For InBi3Se3S3 (R3m), the biaxial strain in the (001) plane giving a minimum direct gap of 0.333 eV within 0.010 eV is sought through LDA calculations in SIESTA. All structures had previously been relaxed at the PBE+D3(BJ) level. The accessible settings are limited to -2, -1, 0, +1 and +2 %.

A first calculation at 0 % returns 0.407 eV. Above target after one run, the search continues at +2 %, with a result of 0.278 eV.

Linear estimation from the last two points suggests about +1.1 %, so +1 % is run next, yielding 0.338 eV. The result agrees with the target of 0.333 eV within the tolerance, and the search is complete.